Finding the strain along [0001] under uniaxial stress that gives AlPd6BBi (P-6) a chosen mean nearest-neighbour distance

This section finds the strain along [0001] under uniaxial stress at which AlPd6BBi (P-6) has a mean nearest-neighbour distance of 2.4085 Å, within 0.0006 Å. The runs use r2SCAN in VASP. Runs are available only at -3.6, -2.4, -1.2 and 0 %.

At −1.2 %, the first run gives 2.4124 Å. The next run uses −3.6 % and gives 2.4048 Å. This choice follows from the last result, which was too high, and from the fact that stretching a crystal usually moves its atoms apart.

A straight line through the last two runs reaches the target at about −2.4 %. The nearest setting available is −2.4 %. It gives 2.4083 Å. The result is close enough to the target. The search took three runs.